For Ca2ScVO6 (I4/m), we searched for the biaxial strain in the (001) plane at which the strain normal to the plane equals −0.7 % to within 0.1 %, using PBE as implemented in Quantum ESPRESSO 7.5. The setting can take only the values -2, -1, +1 and +2 %, and no other values were available for the calculations.

At +2 %, the first calculation yields −1.2 %.

At this point the value is too low. It is known that a crystal that is stretched in a plane usually gets thinner across it. Following this, we chose +1 %, which gives −0.6 %. This is within the tolerance of the target, and the search ends here.